This section seeks the strain along [0001] under uniaxial stress for which BN (wurtzite) attains a mean nearest-neighbour distance of 1.5240 Å, allowing a deviation of 0.0010 Å. The mean nearest-neighbour distance is calculated with LDA using VASP. Runs were possible at -3, -1.5, 0, +1.5 and +3 % only, and the discussion below is confined to these settings.

The first calculation, at 0 %, gives 1.5505 Å. At −3 %, the calculation gives 1.5236 Å. This setting was selected because the preceding value was too high and because stretching a crystal usually moves its atoms apart. With this result, the target of 1.5240 Å is met within the tolerance, and the search concludes after two runs. By interpolation between the results, the setting for exactly 1.5240 Å is estimated at about −2.96 %.